Which of these 11 crystals that contain aluminium has a formation energy of -0.5126 eV/atom, within 0.0400 eV/atom? We find out by calculating formation energy for one candidate after another with PET-OMAD-S in UPET 0.3.1.

Earlier calculations give us the mean nearest-neighbour distance for each candidate, listed here:

```
candidate            mean nearest-neighbour distance (Å)
Al2In2SbAs2P (C2)                                   2.48
Al3As2N (Cmc2_1)                                    2.10
Sc8AlInN10 (R-3m)                                   2.21
Al6RhIr (P-6m2)                                     2.68
MgSc2AlAg4 (P4/mmm)                                 2.84
Al2GaSb2P (P3m1)                                    2.51
Al2AsP (Cm)                                         2.39
AlBN2 (P-4m2)                                       1.69
AlGa2Sb2As (P3m1)                                   2.55
Nb2AlC (P6_3/mmc)                                   2.34
HfAlIrRu (F-43m)                                    2.69
```

So to pick the next candidate, we lean on what earlier results show for crystals that contain aluminium: those with a larger mean nearest-neighbour distance mostly have a higher formation energy. The first candidate is Al2In2SbAs2P, which gives -0.2636 eV/atom. Since the result is above the target, we pick Nb2AlC with its smaller mean nearest-neighbour distance of 2.34 Å. That gives -0.5754 eV/atom. A linear estimate from the last two runs points to a mean nearest-neighbour distance of around 2.37 Å. So next is Al2AsP, at 2.39 Å, and the result is -0.4976 eV/atom. That's within the tolerance of the target, so we have found our crystal.